## Finding the biaxial strain in the (001) plane that gives Al2In3Sb3As2 (Imm2) a chosen mean nearest-neighbour distance

I want to find the biaxial strain in the (001) plane at which Al2In3Sb3As2 (Imm2) has a mean nearest-neighbour distance of 2.6688 Å, within 0.0008 Å. For this I use MACE-MPA-0 in MACE. Keep in mind that the only settings I am able to compute are -2.25, -1.5, -0.75 and 0 %.

The first run, at -2.25 %, gives 2.6529 Å. Since the value is too low and stretching a crystal usually moves its atoms apart, I shift to -1.5 %. The result there is 2.6582 Å. A linear estimate based on the last two runs points to about 0.00 %. At 0 %, the nearest available setting, the result is 2.6690 Å. That meets the target 2.6688 Å within the tolerance, and I stop.